This search goes through 12 sheets that contain bismuth looking for an electron affinity of 4.05 eV (tolerance 0.04 eV). Each candidate is calculated on its own, using r2SCAN+D3(BJ) in VASP. The crystal structures were relaxed beforehand with PBE+D3(BJ).

Below is the band gap per candidate, as found in earlier calculations.

| candidate | form | band gap (eV) |
|---|---|---|
| Bi2Te3 | single layer | 1.366 |
| LaBiS2O | 2 layers | 0.846 |
| Bi4Se3S3 | 2 layers | 0.842 |
| LiBiCl4 | single layer | 3.313 |
| InBiSe3 | single layer | 0.856 |
| BiSbTeSe2 | single layer | 1.186 |
| Bi2Te2Se | 3 layers | 0.542 |
| Bi2S2O | single layer | 1.169 |
| Bi2Sb4Te3Se6 | 2 layers | 0.747 |
| Bi2TeSe2 | 2 layers | 0.994 |
| Bi2Se3 | 3 layers | 0.610 |
| Bi2S3 | 2 layers | 1.637 |

Earlier results for sheets that contain bismuth show that those with a larger band gap mostly have a smaller electron affinity, which helps pick the next candidate. Bi2Te3 goes first and gives 4.23 eV. The last result is above the target, so the search moves to a larger band gap. Bi2S3, with 1.637 eV, gives 4.08 eV. This one fits 4.05 eV within the tolerance, so the search ends here after two runs.